# Notes on pressure and the target lattice parameter c of ZnHgS2 (P3m1)

The lattice parameter c of ZnHgS2 (P3m1) should come to 19.761 Å (tolerance 0.009 Å). The pressure is varied, and each setting is calculated with r2SCAN in VASP. The available settings are 0, 1, 2 and 3 GPa, and no others can be run.

First run at 0 GPa: 19.891 Å.
Current value too high. As pressure usually shortens the lattice parameters, 1 GPa is the setting to try now. It gives 19.824 Å.
A straight line through the last two runs reaches the target at about 1.9 GPa. The nearest available setting is 2 GPa, which gives 19.763 Å.
Target reached, and the search ends after three runs.